Adjusting strain along [001] under uniaxial stress to reach a target volume per atom in NbAl3 (I4/mmm)

The aim is to find the strain along [001] under uniaxial stress at which the volume per atom of NbAl3 (I4/mmm) reaches 15.85 Å³, within 0.02 Å³, using r2SCAN calculations in VASP. For now, the runs are limited to the settings 0, +1.2, +2.4 and +3.6 %.

The search begins at 0 %, which gives 15.72 Å³. Our value at this stage is too low, and stretching a crystal usually gives it more volume. The next setting is therefore +1.2 %, with a result of 15.85 Å³. Being within the tolerance, this result concludes the search.